The question is: what isotropic strain brings the energy above the undeformed crystal of SiO2 (rutile) to 21 meV/atom, to within 3 meV/atom? The calculations use PBEsol in the unnamed code. Only the following settings can be used in a run: -3, -2.4, -1.8, -1.2 and −0.6 %.

At −3 %, the first run gives 66 meV/atom. At this point the result is too high. It is known that the energy rises as the crystal is deformed further. Applying this, the next setting is −1.8 %, and the run gives 23 meV/atom. This lies within the tolerance around the target, and the search is complete after two runs.